We look for the biaxial strain in the (001) plane that brings the mean nearest-neighbour distance of WMoTe2Se2 (P2_1/m) to 2.6271 Å within 0.0009 Å, calculating with PBE+D3(BJ) in VASP 6.6.1. Within this protocol, a run can be made at each of -1.6, -0.8, 0, +0.8 and +1.6 %, and at no setting outside this list.

At 0 %, the starting point, the calculation gives 2.6222 Å.
The value so far is too low. Since stretching a crystal usually moves its atoms apart, the next run moves to +0.8 %, which gives 2.6265 Å.
The deviation from the target is now within the tolerance. The search therefore ends after two runs.